**Selecting among crystals that contain lithium by their density**

The question addressed here is which of 11 crystals that contain lithium reaches a density of 8.21 g/cm³, allowing a deviation of 0.20 g/cm³. Candidates were calculated singly with PBEsol in VASP. The known mean atomic masses of the candidates are as follows.

| candidate | structure | mean atomic mass (u) |
|---|---|---|
| LiBiSe2 | R-3m | 93 |
| LiTi2P3 | Cmmm | 33 |
| LiMgBN2 | I-4m2 | 14 |
| Rb2LiInF6 | Fm-3m | 41 |
| Li2ZnSiSe4 | I-4 | 53 |
| LiPb | R-3m | 107 |
| LiTiCl5 | P4/mmm | 33 |
| Li2O | antifluorite | 10 |
| LiHF2 | C2/m | 11 |
| LiLa2VO6 | Fm-3m | 43 |
| LiCu2Cl3 | Cmmm | 40 |

Within crystals that contain lithium, the mean atomic mass and the density have mostly risen together in earlier results, those with a higher mean atomic mass having a higher density. The next candidate is chosen accordingly.

1. The first candidate is LiHF2, whose density comes out as 2.28 g/cm³.
2. The value lies below the target. LiBiSe2, whose mean atomic mass is higher at 93 u, is therefore calculated next and gives 6.63 g/cm³.
3. The next candidate is LiPb, selected for its higher mean atomic mass of 107 u, since the previous value was too low. Its result is 8.24 g/cm³.

The result falls within the tolerance, so this crystal is the one that was looked for, and the search ends after three runs.